Finding the strain along [100] under uniaxial stress at which Ge3SnO8 (C2/m) reaches a target minimum direct gap

Target: a minimum direct gap of 1.30 eV (tolerance 0.01 eV) for Ge3SnO8 (C2/m), to be reached by adjusting the strain along [100] under uniaxial stress. Method PBEsol, code VASP 6.6.1. Runs are possible at -2, -1, 0, +1 and +2 % only.

Run 1, at +2 %: 1.18 eV.

Too low at the extreme setting, so the next run moves inward. At +1 % the result is 1.19 eV.

The change was in the right direction but too small. A run further on, at 0 %, yields 1.21 eV.

The direction was right, but the step was too short. Continuing to -1 % gives 1.25 eV.

From the last two runs, a linear estimate gives roughly -2.2 %. The closest setting that can be used is -2 %. It yields 1.31 eV.

That meets the target of 1.30 eV. Search complete.